The task is to find the pressure at which the Fermi velocity of Al (fcc) reaches 15.104 ×10⁵ m/s, within 0.020 ×10⁵ m/s. This is determined by calculations with PBEsol in PySCF 2.15.1. Calculations are available only at the following settings: 0, 3, 6 and 12 GPa.

The search starts at 3 GPa, with a result of 14.942 ×10⁵ m/s. As the value is too low and one run gives no direction, a second calculation is performed at 12 GPa, with the result 14.758 ×10⁵ m/s.

The last step went in the wrong direction, so the next run is at 0 GPa, on the other side. It gives 15.102 ×10⁵ m/s. The result is within the tolerance, so no further runs are needed. Total: three runs.

The table below gives the complete sequence of runs.

| pressure (GPa) | mean Fermi velocity (×10⁵ m/s) |
|---|---|
| 3 | 14.942 |
| 12 | 14.758 |
| 0 | 15.102 |